This search goes through 14 crystals that contain lanthanum to find one with a density of states near the Fermi level of 0.68 states/eV per atom, within 0.04 states/eV per atom. The density of states near the Fermi level is calculated for one candidate at a time, using LDA in GPAW. We relaxed the structures with PBEsol first and then ran the calculations on them. Known mean atomic mass of the candidates:

| candidate | structure | mean atomic mass (u) |
|---|---|---|
| KLaZrNbO6 | F-43m | 46 |
| LaTiO3 | R-3c | 47 |
| La2NiSiS6 | P4/mmm | 56 |
| LaIr5 | P6/mmm | 183 |
| La2TiMnS6 | Fm-3m | 57 |
| La2GePbO6 | P4/mmm | 65 |
| La2AlFeO6 | P4/mmm | 46 |
| LaTi2SbO6 | Cm | 45 |
| La2CuAgSi2 | P-6m2 | 84 |
| NaLaTa2O6 | P4/mmm | 62 |
| LaRu2P2 | I4/mmm | 81 |
| LaCo5 | P6/mmm | 72 |
| LaRh5 | P6/mmm | 109 |
| NaLaNi4Si2 | P-6m2 | 57 |

Earlier results for crystals that contain lanthanum show that those with a higher mean atomic mass mostly have a higher density of states near the Fermi level. We use that to pick the next candidate.

First up is LaTi2SbO6, with a density of states near the Fermi level of 0.13 states/eV per atom. To bring the value up, we choose a crystal with a higher mean atomic mass, namely La2CuAgSi2 (84 u). The result is 0.64 states/eV per atom. The result falls inside the tolerance, so this crystal is the one we were after.